We searched 15 crystals of space group I4mm for a longitudinal speed of sound of 3.3 km/s (tolerance 0.2 km/s), calculating one candidate after another with SevenNet-0 in SevenNet 0.13.0. For each candidate, the mean nearest-neighbour distance from earlier calculations is as follows:

```json
[
  {"candidate": "Th4Se3SO4", "mean nearest-neighbour distance (Å)": 2.6387},
  {"candidate": "ZrNbCrN3", "mean nearest-neighbour distance (Å)": 2.0954},
  {"candidate": "Al6Co2Pt2RhRu", "mean nearest-neighbour distance (Å)": 2.5452},
  {"candidate": "WSiGe", "mean nearest-neighbour distance (Å)": 2.6593},
  {"candidate": "ZrTiMoN3", "mean nearest-neighbour distance (Å)": 2.1293},
  {"candidate": "Co2Ni2RuSi10", "mean nearest-neighbour distance (Å)": 2.3406},
  {"candidate": "BaAuSi2Ge", "mean nearest-neighbour distance (Å)": 2.7348},
  {"candidate": "Sr3ZrOsO7", "mean nearest-neighbour distance (Å)": 2.1731},
  {"candidate": "Th4SeS3O4", "mean nearest-neighbour distance (Å)": 2.6154},
  {"candidate": "CoNiRuSi6", "mean nearest-neighbour distance (Å)": 2.3511},
  {"candidate": "ZrTiCrN3", "mean nearest-neighbour distance (Å)": 2.0924},
  {"candidate": "BaIn2AuGe", "mean nearest-neighbour distance (Å)": 2.9114},
  {"candidate": "SrTi2PbO6", "mean nearest-neighbour distance (Å)": 2.0275},
  {"candidate": "CaLaAlO4", "mean nearest-neighbour distance (Å)": 2.0644},
  {"candidate": "La4BiSb", "mean nearest-neighbour distance (Å)": 3.3250}
]
```

Among earlier results for crystals of space group I4mm, those with a larger mean nearest-neighbour distance mostly have a lower longitudinal speed of sound, which guides the choice here. The first candidate is SrTi2PbO6, with a longitudinal speed of sound of 4.4 km/s. Too high. A larger mean nearest-neighbour distance should help, so Co2Ni2RuSi10 (2.3406 Å) comes next, giving 5.9 km/s. With Co2Ni2RuSi10 the result drifted away from the target, against expectation from the mean nearest-neighbour distance. So the mean nearest-neighbour distance is not all that counts, and we went on. A larger mean nearest-neighbour distance is needed after this high result, and BaIn2AuGe, at 2.9114 Å, is calculated next, giving 2.5 km/s. A straight line through the last two results puts the target at a mean nearest-neighbour distance of about 2.7771 Å. Of those left, BaAuSi2Ge comes nearest (2.7348 Å), and it gives 3.3 km/s. This crystal matches the target of 3.3 km/s, and the search stops.